In this example we have 10 films that contain gallium and want to find one whose minimum direct gap is 1.747 eV, within 0.050 eV. The minimum direct gap is calculated for one candidate at a time, using PBEsol in VASP. Before we start, it helps to look at what earlier calculations tell us. The following table gives the mean nearest-neighbour distance for each candidate.

```
candidate           crystal structure    film  mean nearest-neighbour distance (Å)
Ga2InAsP2(010)                     Cm   6.0 Å                                 2.39
Ga3SbAs2(100)                    Imm2   8.2 Å                                 2.47
Al2GaP3(010)                     Imm2  11.6 Å                                 2.35
Ga3In2As4P(11-20)                 R3m   6.1 Å                                 2.45
Al3Ga3Sb2As3P(010)                 Cm   6.1 Å                                 2.46
Al2GaInSb4(11-20)                 R3m  11.0 Å                                 2.67
ScAl2Ga3N6(10-10)                P31m   4.8 Å                                 1.85
GaInAsP(11-20)                    R3m   4.1 Å                                 2.38
Ga2In3SbAs4(100)                 Imm2   4.2 Å                                 2.51
Ga2InP3(100)                     Imm2   7.9 Å                                 2.37
```

Earlier results for films that contain gallium show that those with a larger mean nearest-neighbour distance mostly have a smaller minimum direct gap, and we can use this to guide our choice.

1. For Ga2InP3(100), the first candidate, the result is 1.319 eV.
2. This is too low, so we next try a crystal with a smaller mean nearest-neighbour distance: Al2GaP3(010), whose mean nearest-neighbour distance is 2.35 Å. It gives 1.684 eV.
3. Since the result is too low, the next candidate should have a smaller mean nearest-neighbour distance. ScAl2Ga3N6(10-10), at 1.85 Å, gives 1.730 eV.

That is close enough to 1.747 eV, which makes this crystal the one we wanted. We needed three runs to find it.